The goal is a change in volume per atom of -1.1 %, within 0.2 %, among 11 point defects in crystals that contain sulfur. The candidates are calculated one by one with MACE-MPA-0+D3(BJ) in MACE.

For each candidate, the distance to the site's neighbours is known from earlier work, and the table below summarises it.

```
candidate  crystal structure                                            defect  mean distance to neighbours (Å)
Mo4Se3S5                P3m1                        Bi-doped, cell of 36 atoms                           2.8306
ZnHgS2                  P3m1                        In-doped, cell of 32 atoms                           2.4764
LiZnPS4                  I-4                        Si-doped, cell of 35 atoms                           2.1218
GaInS2                P6_3mc  25% Si, +1.5% biaxial strain in the (0001) plane                           2.3881
In4Te2SeS               P3m1                        Bi-doped, cell of 32 atoms                           2.8761
W2SeS3                  C2/m                        Bi-doped, cell of 24 atoms                           2.6982
Mo2TeS3                 Imm2                        Sb-doped, cell of 24 atoms                           2.8024
Cd5SeS4                   Cm                        Mn-doped, cell of 30 atoms                           2.4567
W2MoS6                    Cm                        Ta-doped, cell of 36 atoms                           2.4399
ZnCd2Te2S               P3m1                         V-doped, cell of 24 atoms                           2.6672
ZrSnS4                 P-3m1                         V-doped, cell of 24 atoms                           2.4276
```

To pick candidates, we rely on what earlier results for point defects in crystals that contain sulfur show: those with a larger distance to the site's neighbours mostly also have a larger change in volume per atom.

For V-doped ZnCd2Te2S, the first candidate, the calculation yields 0.1 %. The target lies below this value. The next crystal should have a smaller distance to the site's neighbours, and In-doped ZnHgS2, at 2.4764 Å, is chosen. Its result is -0.5 %. Because the result is too high, we choose V-doped ZrSnS4 next, whose distance to the site's neighbours of 2.4276 Å is smaller. Its value is -2.4 %. The linear estimate from the last two results is a distance to the site's neighbours of about 2.4610 Å, so we take Mn-doped Cd5SeS4, whose distance to the site's neighbours of 2.4567 Å is nearest among those left. It gives -1.1 %. With this result the search is complete, as this crystal is the one we set out to find.